The task is to find the biaxial strain in the (001) plane at which Sn4Se3S5 (Cm) has a band gap of 0.399 eV. A deviation of 0.005 eV is allowed. Each run is a calculation with PBEsol, done in Quantum ESPRESSO. Only the following settings can be computed: -3, -2, -1 and 0 %.

The first setting is −3 %. The value there is 0.338 eV.

Step 2. The value from the first run is too low. That run used an end setting, so all remaining settings lie on one side of it. We take −2 % next. The result is 0.402 eV.

This value is close enough to the target of 0.399 eV. The search stops here.